### Matching a set density of states near the Fermi level among crystals that contain vanadium

This search covers 12 crystals that contain vanadium. It seeks a density of states near the Fermi level of 0.850 states/eV per atom (tolerance 0.030 states/eV per atom) and calculates it with PW91 in VASP for one candidate at a time. The structures used here were relaxed with PBE in advance. The mean atomic mass of each candidate is already known:

| candidate | structure | mean atomic mass (u) |
|---|---|---|
| VNiPt | Imm2 | 101.57 |
| TiVCN | R3m | 31.21 |
| V3Ga2Ni3N2 | P-4m2 | 49.64 |
| Ca3VAs2C | P-6m2 | 47.58 |
| ScNbVMo | Pm | 71.19 |
| Hf3V2N5 | Immm | 70.74 |
| TiNbVN3 | P3m1 | 38.96 |
| VMnP2 | P-3m1 | 41.96 |
| V3Zn3Ga2N2 | P-4m2 | 51.64 |
| Nb3V3GeSn | Pmm2 | 77.86 |
| Ba2VAlSe6 | P4/mmm | 82.64 |
| TiV3SnC3 | P3m1 | 44.43 |

Among crystals that contain vanadium, a higher mean atomic mass has mostly gone with a higher density of states near the Fermi level in earlier results, and the choice follows this. The search starts with TiVCN, which gives 0.440 states/eV per atom. To bring the value up, Hf3V2N5 follows, whose mean atomic mass of 70.74 u is higher. Result: 0.542 states/eV per atom. That is too low, so a crystal with a higher mean atomic mass is next: VNiPt, at 101.57 u. It gives 0.847 states/eV per atom. With this result the search is complete: this crystal meets 0.850 states/eV per atom.